Consider 12 crystals that contain cobalt. Using EAM in LAMMPS, we calculate the longitudinal speed of sound candidate by candidate until one reaches 4.50 km/s within 0.03 km/s.

Before any calculation, the mean atomic mass of all candidates is known. It is listed below.

<table>
<tr><th>candidate</th><th>mean atomic mass (u)</th></tr>
<tr><td>Co3Pt (Cu3Au type)</td><td>93.0</td></tr>
<tr><td>Al7Co2Ni2Cu4 (P3m1)</td><td>45.2</td></tr>
<tr><td>Fe2CoPd (Pmmm)</td><td>69.3</td></tr>
<tr><td>Co3Pd2 (C2/m)</td><td>77.9</td></tr>
<tr><td>Fe2Co7Pt (P3m1)</td><td>71.9</td></tr>
<tr><td>FeCo3Pt4 (P-4m2)</td><td>126.6</td></tr>
<tr><td>Fe2CoPd3 (Amm2)</td><td>81.6</td></tr>
<tr><td>CoCuAg2 (P4mm)</td><td>84.6</td></tr>
<tr><td>CoCu2Ag (P2)</td><td>73.5</td></tr>
<tr><td>CoNi2Pt (R-3m)</td><td>92.8</td></tr>
<tr><td>FeCo2Pt (Pmm2)</td><td>92.2</td></tr>
<tr><td>Co5Pd (R32)</td><td>66.8</td></tr>
</table>

For crystals that contain cobalt, earlier results indicate that mean atomic mass and longitudinal speed of sound mostly run against each other. A higher mean atomic mass tends to mean a smaller value of longitudinal speed of sound, and we let this steer the search. The first candidate is Fe2CoPd3, and its longitudinal speed of sound comes out as 4.74 km/s. Since the result is too high, we choose Co3Pt, whose mean atomic mass of 93.0 u is higher. The calculation gives 4.52 km/s. The result meets the condition, so this is the crystal sought, found after two runs.